We want the biaxial strain in the (11-20) plane at which the density of Hg (P6/mmm) comes to 13.815 g/cm³, give or take 0.010 g/cm³, and we are finding it with PBEsol in Quantum ESPRESSO. Runs are only possible at -1.5, -1, -0.5 and 0 %.

Starting from -1 %, we get 13.902 g/cm³. So far the result is too high. Since stretching a crystal usually lowers its density, we moved to -0.5 % next, and that gave 13.840 g/cm³. The value moved toward the target but fell short, so the next run is further along, at 0 %, giving 13.778 g/cm³. Settings -0.5 % and 0 % are neighbours, and the target of 13.815 g/cm³ lies between their results, but neither result is within the tolerance. The closest is -0.5 %, with 13.840 g/cm³. A straight line between the two results reaches 13.815 g/cm³ at about -0.30 %.

The runs above are summed up in the table that follows, in the order we ran them.

| strain (%) | density (g/cm³) |
|---|---|
| -1 | 13.902 |
| -0.5 | 13.840 |
| 0 | 13.778 |